For Al2Ga2GeO8 (Cm), the strain along [001] under uniaxial stress giving a volume per atom of 10.45 Å³, to within 0.01 Å³, was sought through a series of calculations with PBEsol in VASP. Calculations could be carried out only at -2, -1, 0, +1 and +2 %.

The run at +2 % came first and gave 10.51 Å³.

The value so far was too high. Since stretching a crystal usually gives it more volume, the next run used +1 %, which gave 10.48 Å³.

From the last two runs, a linear estimate placed the target at roughly 0.0 %. The nearest setting available was 0 %, which gave 10.45 Å³.

The result lay within the tolerance around the target of 10.45 Å³, so no further run was made.